Among 11 films that contain silicon, we search for one whose net spin moment per atom is 1.59 μB within 0.05 μB. The candidates are calculated one by one with PBE, using SIESTA. All structures used here were first relaxed with PBEsol. For each candidate, the density of states near the Fermi level from earlier calculations is listed here.

| candidate | crystal structure | film | DOS within 0.2 eV of the Fermi level (states/eV per atom) |
|---|---|---|---|
| Fe3Si(110) | Fm-3m | 7.9 Å | 0.9 |
| MnCoSi(001) | Pnma | 13.6 Å | 0.8 |
| FeCo3Si4(001) | – | 9 Å, Fe at the surface | 0.7 |
| Mn2RuSi(110) | F-43m | 4.0 Å | 1.1 |
| FeMoSi2(001) | P2_1 | 4.7 Å | 0.9 |
| LaMn2Si2(101) | I4/mmm | 3.7 Å | 0.8 |
| CoRuSi2(100) | P2_1 | 13.7 Å | 0.5 |
| Fe2NiSi(110) | F-43m | 5.9 Å | 0.7 |
| MnCo2Si(110) | Heusler | 7.9 Å | 0.7 |
| YMnSi(100) | P4/nmm | 9.7 Å | 0.8 |
| CrFeSi2(001) | P2_1 | 13.5 Å | 0.8 |

In films that contain silicon, as earlier results show, the net spin moment per atom is mostly larger when the density of states near the Fermi level is higher. This served as our guide in the search. First we calculate LaMn2Si2(101) and obtain 1.20 μB. Since the value is too low, the next choice is Fe3Si(110), with a higher density of states near the Fermi level of 0.9 states/eV per atom. Its result is 1.50 μB. The result is below the target. We therefore pick Mn2RuSi(110), whose density of states near the Fermi level is higher at 1.1 states/eV per atom, and obtain 1.57 μB. This crystal therefore meets the requirement, which completes the search after three runs.